Our task is to find, among 12 crystals of space group P1, a crystal with a band gap of 3.45 eV, within 0.10 eV. Each candidate is calculated in turn with PBEsol, using Quantum ESPRESSO. Earlier calculations provide the volume per atom for each of the candidates, and we collect these values in the table that follows.

<table>
<tr><th>candidate</th><th>volume per atom (Å³)</th></tr>
<tr><td>SiGeS3O</td><td>21.0</td></tr>
<tr><td>GeSnSeS3</td><td>26.3</td></tr>
<tr><td>CdCu2GeTe4</td><td>28.3</td></tr>
<tr><td>Sc2TaNbO8</td><td>10.7</td></tr>
<tr><td>Cd12TeSeS10</td><td>25.8</td></tr>
<tr><td>YZn2InSi2N6</td><td>12.0</td></tr>
<tr><td>Ta2SbAsO8</td><td>13.0</td></tr>
<tr><td>TaNbTeSe7</td><td>22.8</td></tr>
<tr><td>GaInP2N4O2</td><td>12.5</td></tr>
<tr><td>SiGeSO3</td><td>17.1</td></tr>
<tr><td>MgZnCdO3</td><td>13.2</td></tr>
<tr><td>Zn4SiGe2SnN8</td><td>11.5</td></tr>
</table>

Within crystals of space group P1, earlier results show that a smaller band gap is mostly found together with a larger volume per atom, and we let this guide the choice.

Our first choice is GeSnSeS3, for which we obtain 1.72 eV.

To raise the result, a candidate with a smaller volume per atom is selected: SiGeSO3 (17.1 Å³), giving 3.49 eV.

That falls within the tolerance, so the search ends here with this crystal after two runs.